# Finding the strain along [001] under uniaxial stress at which Cu (fcc) reaches a given volume per atom

At what strain along [001] under uniaxial stress does the volume per atom of Cu (fcc) reach 10.980 Å³, to within 0.004 Å³? We answer this with calculations using LDA in VASP 6.6.1. Runs are available only at -1.5, 0, +1.5 and +3 %, and no intermediate settings may be used.

A first calculation at 0 % yields 10.951 Å³. At this stage the value is too low. It is known that stretching a crystal usually gives it more volume, and so the setting +1.5 % should bring the value closer to the target. The run gives 10.980 Å³. The result lies within the tolerance, and the search for 10.980 Å³ is complete after two runs.